Goal: find, among 11 crystals that contain zinc, a crystal whose volume per atom is 27.0 Å³ within 0.7 Å³. Calculations use PBE in VASP, one candidate at a time.

The mean atomic mass of each candidate is already known and is listed below.

| candidate | mean atomic mass (u) |
|---|---|
| Ba2ZnP2 (P1) | 80 |
| Zn4BeO (P6/mmm) | 48 |
| Mg2Zn3O (P4/nmm) | 43 |
| ZnTl4 (I4/mmm) | 177 |
| ZnC4 (P6/mmm) | 23 |
| ZnCd3Se3S (P4/mmm) | 84 |
| Mg2ZnTeS2 (Cmmm) | 51 |
| ZnBe2Se3 (Cc) | 53 |
| ZrZn4N (P-6m2) | 61 |
| Mg2Zn3O (R-3m) | 43 |
| ZnO5 (F-43m) | 24 |

Among crystals that contain zinc, a higher mean atomic mass has mostly gone with a larger volume per atom in earlier results, so the choice is made with that in mind.

First candidate: ZrZn4N, with a volume per atom of 14.8 Å³. With the value too low, ZnCd3Se3S comes next for its higher mean atomic mass of 84 u, and it gives 26.6 Å³. Close enough to 27.0 Å³. This crystal is the one, found after two runs.